The question addressed here is at which strain along [11-20] under uniaxial stress the volume per atom of IrTe2 (CdI2 type) reaches 23.82 Å³, within 0.01 Å³, and it is answered by PBE+D3(BJ) calculations in VASP. Calculations are available only at 0, +0.75, +1.5 and +2.25 %, so the answer can be given only in terms of these settings.

At 0 %, the initial run produces 23.69 Å³. The value obtained so far is too low, and since stretching a crystal usually gives it more volume, the next run was placed at +1.5 %, which gave 23.77 Å³. Drawing a straight line through the two most recent runs places the target at roughly +2.44 %, so the next run is made at the nearest available setting, +2.25 %, and gives 23.82 Å³. This lies within the tolerance of the target, and the search therefore ends here.